## Ga2TeSe (R3m): finding the right biaxial strain in the (0001) plane for a target minimum direct gap

At which biaxial strain in the (0001) plane does the minimum direct gap of Ga2TeSe (R3m) come to 1.37 eV, give or take 0.03 eV? We answer this with HSE06@PBE runs in GPAW. The crystal structures were relaxed beforehand with PBE+D3(BJ). The available settings are limited to -2.25, -1.5, -0.75 and 0 %, and the answer must be sought among these.

At -1.5 % the first run comes out at 1.17 eV. That falls short, but one run isn't enough to pick a direction. At -0.75 % we get 0.97 eV. From a straight line through the two latest results, the target should be near -2.25 %. At -2.25 %, the closest option, the result is 1.36 eV. This falls within the tolerance of the target, and the search ends after three runs.